We ask at which share of Se replaced by Bi the lattice parameter c of ZrSe3 (P2_1/m) reaches 9.6293 Å, within 0.0200 Å, and answer this with r2SCAN+D3(BJ) calculations in the unnamed code. It should be kept in mind that the calculations were restricted to 0, 4.17, 8.33 and 16.67 %.

A first calculation at 16.67 % gives a value of 9.8729 Å.

Starting from an end setting, the search obtained a value above the target, so only settings on the opposite side remain under consideration. Of these, 4.17 % is taken next and gives 9.5573 Å.

Fitting a straight line to the last two results gives an estimate of about 7.0 %. The nearest available choice is 8.33 %, where the calculation returns 9.6207 Å.

With the result now inside the tolerance, the search ends. It required three runs in all.